The aim is to find the share of S replaced by Se at which Cd3CoS4 (Amm2) has a lattice parameter c of 11.7996 Å, to within 0.0300 Å. Calculations were performed with PET-OMat-S using UPET 0.3.1. The search is restricted to the computed settings, namely 0, 25, 50, 75 and 100 %.

The first run, at 75 %, gives 11.9341 Å.

The value is higher than required. A second run, at 50 %, is needed to see which way it changes, and it gives 11.8110 Å. This value lies within the tolerance of the target, and the search stops after two runs.